To find the biaxial strain in the (11-20) plane at which ZnTe (P6_422) attains a mean nearest-neighbour distance of 2.6920 Å, within 0.0030 Å, we performed a series of r2SCAN calculations with VASP. Since runs are possible only at -3.6, -2.4, -1.2 and 0 %, the answer is restricted to these values.

The search started from -1.2 %, which gives a value of 2.6706 Å. It is known that stretching a crystal usually moves its atoms apart. As the current result was too low, this pointed to 0 % as the next setting, and the run there gave 2.6901 Å. The result is thus within the tolerance, and the search concluded after two runs in total.